# Finding the strain along [110] under uniaxial stress that gives WMoSi4 (P4/mmm) the wanted density

We seek the strain along [110] under uniaxial stress at which WMoSi4 (P4/mmm) attains a density of 7.908 g/cm³ to within 0.008 g/cm³, determining it through PET-OMat-S calculations in UPET 0.3.1. Calculations are available only at -1, 0, +1 and +2 %, so the answer has to be drawn from these settings.

The search begins at 0 %, where the result is 7.963 g/cm³.

The result so far was too high, and since stretching a crystal usually lowers its density, the next run used +2 %, which gave 7.851 g/cm³.

A linear estimate based on the two latest runs gives roughly +1.0 %, and the calculation at the closest available setting, +1 %, returns 7.907 g/cm³.

The result is therefore close enough to the target, and the search concluded after three runs.